Finding the pressure at which Rb2SnCl6 (Fm-3m) has the wanted band gap

At which pressure does Rb2SnCl6 (Fm-3m) reach a band gap of 2.309 eV, within 0.008 eV? We settle this with PBEsol calculations done in FLEUR. We did not relax the structures with the same method. They had been relaxed with r2SCAN before these calculations. The calculations can be done at 0, 0.5, 1, 1.5 and 2 GPa and at no other settings.

The search begins at 0.5 GPa, with a result of 2.420 eV.

This is too high. A single run says nothing about which way the value moves, so we tried 1 GPa as well and got 2.377 eV.

From a linear estimate through the last two points, the target lies near 1.79 GPa. We ran the closest available setting, 2 GPa, and obtained 2.306 eV.

That result falls inside the tolerance, and the search ends after three runs.

For reference, all of these runs are collected in the following table in the order they were carried out.

```
pressure (GPa)  band gap (eV)
0.5                     2.420
1                       2.377
2                       2.306
```